We look among 15 crystals of space group Cmmm for a degree of spin polarisation near the Fermi level of 42 %, within 4 %. The degree of spin polarisation near the Fermi level is computed for a single candidate at a time, using PBE in CP2K.

We already know the mean atomic mass of all candidates. Here it is.

```
candidate,mean atomic mass (u)
VMnO4,28
PtRuO4,60
TaVO4,49
VBrN,48
TiVO4,27
CdFe4PbB4,59
VCrO4,28
TiCrO4,27
TiRuO4,35
FeNi2,58
TaNiO4,51
NbMn,74
HfVO4,49
NbCrO4,35
Al3CoNi2,43
```

Earlier results for crystals of space group Cmmm show a pattern. Those with a higher mean atomic mass mostly have a lower degree of spin polarisation near the Fermi level. This guides the choice of the next candidate. First up is Al3CoNi2, with a degree of spin polarisation near the Fermi level of 10 %. That falls short. Next is VMnO4, whose mean atomic mass is lower at 28 u. The calculation yields 79 %. The result is above the target. We turn to a crystal with a higher mean atomic mass: TiRuO4, at 35 u. Its result is 40 %. This crystal is the one that was sought, and the search stops.